Finding the biaxial strain in the (001) plane that gives WSiGe (I4mm) a chosen strain normal to the plane

For WSiGe (I4mm), we look for the biaxial strain in the (001) plane at which the strain normal to the plane equals 1.0 % within 0.1 %. Each run uses PET-OMat-S in UPET. Our calculations admit no settings other than -2, -1, +1 and +2 %.

We begin at +2 % and obtain -0.8 %. So far the value is too low. Given that a crystal that is stretched in a plane usually gets thinner across it, the search turns to +1 %, where the calculation yields -0.4 %. From a linear estimate through the last two points, the target lies at about -2.5 %. At -2 %, the closest available setting, the calculation gives 1.0 %. This meets the target 1.0 % within the tolerance and ends the search after three runs.